Selecting a crystal by maximum zone-centre phonon frequency without LO shift from among crystals that contain platinum

This workflow searches 9 crystals that contain platinum for a maximum zone-centre phonon frequency without LO shift of 192 cm⁻¹, accepting results within 8 cm⁻¹. Each candidate is calculated in turn with PET-OMat-S in UPET. The mean nearest-neighbour distance of each candidate is known from earlier calculations and is listed below.

\begin{tabular}{lr}
\hline
candidate & mean nearest-neighbour distance (Å) \\
\hline
ZnTlPt2 (P4/mmm) & 2.76 \\
Pt4RuMoSi6 (Pm) & 2.44 \\
CoPt3SiGe3 (Pm) & 2.43 \\
Pt3Ir5Si8 (Cm) & 2.42 \\
VPd2PtSi4 (Pm) & 2.47 \\
CoCuPt2 (R3m) & 2.58 \\
Al5PtW2 (P4/mmm) & 2.73 \\
Fe2NiPdPt2 (Cm) & 2.61 \\
MnPtGe (P6\_3/mmc) & 2.62 \\
\hline
\end{tabular}

The choice of candidate is guided by earlier results for crystals that contain platinum: in these, the mean nearest-neighbour distance and maximum zone-centre phonon frequency without LO shift mostly move in opposite directions, so a larger mean nearest-neighbour distance points to a lower maximum zone-centre phonon frequency without LO shift.

For the first candidate, Al5PtW2, the result is 347 cm⁻¹.

The result lies above the target. We therefore move to a larger mean nearest-neighbour distance and try ZnTlPt2 (2.76 Å), which gives 193 cm⁻¹.

This crystal meets the target of 192 cm⁻¹, which concludes the search after two runs.